The question is which of 11 crystals that contain ruthenium reaches a formation energy of -0.347 eV/atom, with a tolerance of 0.050 eV/atom. Candidates are calculated individually with PBEsol in Quantum ESPRESSO.

The candidates and their known mean atomic mass are as follows.

| candidate | structure | mean atomic mass (u) |
|---|---|---|
| AlCuPtRu2 | I4mm | 98 |
| ZrRuN2 | R-3m | 55 |
| Co2RhRu | P4/mmm | 80 |
| NiCuRu2 | R-3m | 81 |
| VRuN2 | P-6 | 45 |
| Co2NiRu3 | P-3m1 | 80 |
| CuRu3 | Cu3Au type | 92 |
| VNiRu2Si4 | Pm | 53 |
| Al5Rh4Ru | P4/m | 65 |
| TiRuO4 | Cmmm | 35 |
| La3Fe4Ru4B6 | Fmm2 | 65 |

The choice is guided by earlier results for crystals that contain ruthenium: a higher formation energy is mostly found where the mean atomic mass is higher.

The first candidate is AlCuPtRu2, with a formation energy of -0.105 eV/atom.

To bring the value down, CuRu3 is calculated next, with a lower mean atomic mass of 92 u. It yields 0.388 eV/atom.

The value for CuRu3 went the wrong way, which shows that mean atomic mass does not fully determine the result. The search continues. To bring the value down, La3Fe4Ru4B6 is calculated next, with a lower mean atomic mass of 65 u. It yields -0.369 eV/atom.

This crystal is the one that was looked for, and the search ends here.